## Band gap of SiGeO4 (Cc) as a function of biaxial strain in the (100) plane

The question considered here is at which biaxial strain in the (100) plane the band gap of SiGeO4 (Cc) reaches 4.356 eV, to within 0.004 eV. It is answered by calculations with PBEsol in GPAW. It should be understood that results can be obtained solely at -1, 0, +1 and +2 %.

The search begins at 0 %, where the value obtained is 4.383 eV. The result lies above the target. To establish which way to move, a second run is made at +1 %, yielding 4.358 eV. The deviation from the target is within the tolerance, and the search ends here.